Which of these 13 crystals that contain nitrogen has a bulk modulus of 165 GPa, within 8 GPa? The bulk modulus is calculated for one candidate at a time with PET-OMAD-S in UPET.

We have the formation energy for all candidates from earlier calculations. They are listed here.

| candidate | structure | formation energy (eV/atom) |
|---|---|---|
| AlSn2N | P6_3/mmc | 0.323 |
| ZrHf4NbC2N4 | Amm2 | -1.564 |
| Ga5InAs5N | P3m1 | -0.127 |
| TaV5N6 | P-62m | -1.289 |
| Ti2NbCN2 | I4mm | -1.433 |
| Sc4AlN5 | R-3m | -1.918 |
| Ti4ZnSnN2 | P-6m2 | -1.209 |
| YScAl4N6 | Cm | -1.539 |
| YInN2 | P2_1/m | -0.853 |
| HfTi2N3 | I4/mmm | -1.936 |
| CaMgC2N4 | C2/m | -0.808 |
| AlCN2 | P6_3/mmc | -0.258 |
| YGaN2 | Cm | -0.975 |

In earlier results for crystals that contain nitrogen, the bulk modulus was mostly lower where the formation energy was higher. This helps decide which candidate to try. For CaMgC2N4, the first candidate, the calculation gives 85 GPa. The result is too low. We move to YScAl4N6, whose formation energy is lower at -1.539 eV/atom, and get 171 GPa. That fits the target of 165 GPa. The crystal is found after two runs.